This section locates the uniaxial strain along z at which the calculated shortest interatomic distance of Sn (diamond) equals 2.910 Å, within 0.002 Å. All runs use PBE in the unnamed code. No setting other than -3, -2.5, -2, -1, -0.5, 0, +1, +1.5, +2, +2.5 and +3 % can be sampled.

The search begins at 0 %, with a result of 2.882 Å.

+1.5 % is chosen next because the value is too low and stretching a crystal usually moves its atoms apart. This run gives 2.897 Å.

A linear estimate from the last two points places the target near +2.80 %. We run the closest setting, +3 %, and obtain 2.911 Å.

The result is close enough to the target of 2.910 Å, so no further runs are needed.